Which of the crystals of three elements has the wanted minimum direct gap

This search goes through 10 crystals of three elements to find one with a minimum direct gap of 0.285 eV within 0.060 eV. Candidates are calculated one by one using LAK in VASP 6.6.1. Structure relaxation was done beforehand, using rVV10. We already know the mean atomic mass of all candidates. Here it is:

```
candidate	structure	mean atomic mass (u)
SnSb2Te4	R-3m	125
GeSb2Te4	R3m	118
GeBi2Te4	R-3m	143
BaSnO2	Cmc2_1	72
GeSnO2	Cmc2_1	56
W3MoSe8	P-6m2	107
Pb2SeO	P-4m2	127
SrSnO2	Cmc2_1	60
CdSnO2	Cmc2_1	66
Ge2SeS	P2_1/m	64
```

For crystals of three elements, earlier results suggest that the mean atomic mass and the minimum direct gap move in opposite directions: a higher mean atomic mass mostly means a smaller minimum direct gap. The choice of candidate follows this rule.

We start with Ge2SeS, which gives 1.470 eV. To bring the result down, we choose GeSb2Te4, whose mean atomic mass of 118 u is higher. Its result is 0.245 eV. This is the one we were looking for, found after two runs.